## Determination of the pressure that gives ReMoS4 (P-6m2) a specified density

At which pressure does the density of ReMoS4 (P-6m2) come to 6.847 g/cm³, within 0.040 g/cm³? Calculations with PBE+D3(BJ), performed in GPAW 26.7.0, are used to answer this. Only the following settings can be evaluated: 0, 2, 4 and 6 GPa.

A first calculation at 0 GPa yields 6.704 g/cm³.

With the result too low, the next setting is chosen on the side indicated by physics: pressure raises the density. The run at 2 GPa returns 6.926 g/cm³. The search ends without a setting that satisfies the tolerance. Between the adjacent settings 0 GPa and 2 GPa the result crosses 6.847 g/cm³, but neither value is close enough. Of the two, 2 GPa comes closest with 6.926 g/cm³. Interpolating linearly, the target would be reached at about 1.3 GPa.